## Finding the isotropic strain that gives Be2C (Fm-3m) a chosen minimum direct gap

The goal is a minimum direct gap of 4.28 eV for Be2C (Fm-3m), with a tolerance of 0.01 eV. We vary the isotropic strain and calculate each case with PBE in the unnamed code. The available settings are limited to -3, -2.5, -2, -1.5, -1, -0.5, 0, +0.5, +2 and +2.5 %. Other settings cannot be computed.

We start at 0 %. The result is 4.14 eV.
Too low. Since one run gives no direction, the next run is at -0.5 %, and it yields 4.17 eV.
The last two runs define a straight line. It meets the target at about -2.33 %, so we take the nearest setting, -2.5 %. The result is 4.28 eV.
The result lies within the tolerance, so no further runs are needed.